Finding the biaxial strain in the (001) plane that gives ZrGeO4 (I4_1/a) a chosen minimum optical phonon frequency

The aim is to find the biaxial strain in the (001) plane for which ZrGeO4 (I4_1/a) has a minimum optical phonon frequency of 173.6 cm⁻¹, with a tolerance of 0.7 cm⁻¹. Each run is a calculation with rigid-ion Morse in LAMMPS. Results can be looked up for the settings -1.5, -0.75, 0, +0.75 and +1.5 %, but not for any intermediate setting.

Starting at -1.5 %, we obtain 158.8 cm⁻¹.
The first run was made at an extreme setting, and the result was below the target. Only one side of the range is left to try. With -0.75 % the value is 162.4 cm⁻¹.
A straight line through the last two runs reaches the target at about +1.58 %. The nearest setting available is +1.5 %, which gives 173.1 cm⁻¹.
With this result the target of 173.6 cm⁻¹ is met, and the search ends.

The following table gathers the runs discussed above and keeps the order in which they were made.

| strain (%) | min. optical phonon at Γ (cm⁻¹) |
|---|---|
| -1.5 | 158.8 |
| -0.75 | 162.4 |
| 1.5 | 173.1 |